To see where the minimum direct gap of AlGaIn2O6 (P-6m2) comes to 2.57 eV within 0.02 eV, I varied the biaxial strain in the (11-20) plane and calculated each case with rSCAN in VASP 6.6.1. The atomic positions and cells were taken from a prior PBEsol relaxation. Of all the settings, only -2, -1, 0, +1 and +2 % are open to me for runs.

At 0 %, the first result was 2.76 eV. Since the value was too high and one run says nothing about the direction, I checked −1 % too and found 2.85 eV. Following a straight line through the last two results, I expected the target near +2.1 %. So I tried +2 %, the nearest setting, and got 2.56 eV. Close enough to the target, so I stopped here.